Biaxial strain in the (001) plane at which LaFePdGe2 (F222) attains the wanted mean nearest-neighbour distance

The biaxial strain in the (001) plane at which the mean nearest-neighbour distance of LaFePdGe2 (F222) reaches 2.6079 Å within 0.0010 Å is sought. It is determined by PBEsol calculations with GPAW. Only -2.4, -1.6, -0.8 and 0 % are supported as settings for new runs.

Starting at -1.6 %, the result is 2.6012 Å. It is known that stretching a crystal usually moves its atoms apart. With the current value too low, -0.8 % was therefore chosen next, and 2.6085 Å was obtained. Since the target is reached within the tolerance, the search is complete. Interpolation between the runs places exactly 2.6079 Å at about -0.866 %.